The aim was to find the biaxial strain in the (001) plane at which LuAl2 (cubic Laves) attained a density of 6.51 g/cm³ within 0.01 g/cm³. Calculations were performed with PBE in VASP. Only the settings -0.75, 0, +0.75 and +1.5 % were available for the calculations.

A first calculation was performed at -0.75 % and yielded 6.59 g/cm³.

The value obtained so far was too high. Since stretching a crystal usually lowers its density, the search moved to +0.75 %, which gave 6.44 g/cm³.

A linear estimate based on the last two runs gave about +0.05 %, and the next calculation was made at the nearest setting, 0 %. It gave 6.51 g/cm³.

This value fell within the tolerance, so the search was concluded after three runs.